### Screening crystals of space group P4/nmm by mean nearest-neighbour distance

Target: a mean nearest-neighbour distance of 2.32 Å, within 0.04 Å. Candidates: 12 crystals of space group P4/nmm. Method: PBE in the unnamed plane-wave code, one candidate per run. Each candidate's mean atomic mass is known in advance and listed below.

```json
[
  {"candidate": "GaBi", "mean atomic mass (u)": 139.35},
  {"candidate": "TaSiAs", "mean atomic mass (u)": 94.65},
  {"candidate": "FeAuSeO", "mean atomic mass (u)": 86.95},
  {"candidate": "ZrGeTe", "mean atomic mass (u)": 97.15},
  {"candidate": "YInN2", "mean atomic mass (u)": 57.94},
  {"candidate": "MgScBiSb", "mean atomic mass (u)": 100.00},
  {"candidate": "NbW", "mean atomic mass (u)": 138.37},
  {"candidate": "GaInN2", "mean atomic mass (u)": 53.14},
  {"candidate": "NaSrInHg", "mean atomic mass (u)": 106.50},
  {"candidate": "ZnGeO2", "mean atomic mass (u)": 42.50},
  {"candidate": "CoNiSi4", "mean atomic mass (u)": 38.33},
  {"candidate": "NdHS", "mean atomic mass (u)": 59.10}
]
```

Among crystals of space group P4/nmm, earlier results link a higher mean atomic mass to a larger mean nearest-neighbour distance in most cases. The search uses this.

1. Candidate one is ZrGeTe, at 2.88 Å.
2. Since the result lies above the target, GaInN2 comes next, with a lower mean atomic mass of 53.14 u. Its value is 2.11 Å.
3. Drawing a straight line through the two latest points gives a mean atomic mass near 65.14 u, so NdHS (59.10 u) is next. It gives 2.55 Å.
4. This is too high, so the next candidate has a lower mean atomic mass: YInN2, at 57.94 u. It gives 2.31 Å.

The search ends here. This crystal meets the target of 2.32 Å.